The question addressed here is at which pressure the mean nearest-neighbour distance of YIr2Si2 (I4/mmm) reaches 2.5086 Å, within 0.0030 Å, and calculations with SevenNet at the SevenNet-0 level are used to answer it. Only the settings 0, 3, 6 and 9 GPa are accessible to the calculations, which restricts the comparison to these points.

Starting at 0 GPa, one obtains 2.5581 Å. The result so far was too high, and since pressure usually brings the atoms closer together, the next run used 6 GPa, which gave 2.5237 Å.

Linear estimation from the two most recent results places the target near 8.6 GPa. The closest setting on offer is 9 GPa, where the result is 2.5080 Å. As this result falls within the tolerance around the target of 2.5086 Å, the search stopped at this point.